## Finding the biaxial strain in the (001) plane at which NiPtRu2 (P4mm) reaches a target volume per atom

For NiPtRu2 (P4mm), I determine with PBE calculations in GPAW the biaxial strain in the (001) plane at which the volume per atom comes to 13.39 Å³ within 0.03 Å³. I could only run calculations at -2.4, -1.2, 0, +1.2 and +2.4 %, so the answer is restricted to these settings.

I begin at 0 %, where I find 13.56 Å³. At this point my result was too high. It is known that stretching a crystal usually gives it more volume, so the next setting I chose was -2.4 %, and it yielded 13.23 Å³.

A linear estimate from the last two points gives about -1.2 %. I therefore run at -1.2 %, the nearest available setting, and get 13.40 Å³. This matches the target of 13.39 Å³ within the tolerance, so I stopped the search after three runs.

All calculations described above appear in the following table, in the order they were made.

| strain (%) | volume per atom (Å³) |
|---|---|
| 0 | 13.56 |
| -2.4 | 13.23 |
| -1.2 | 13.40 |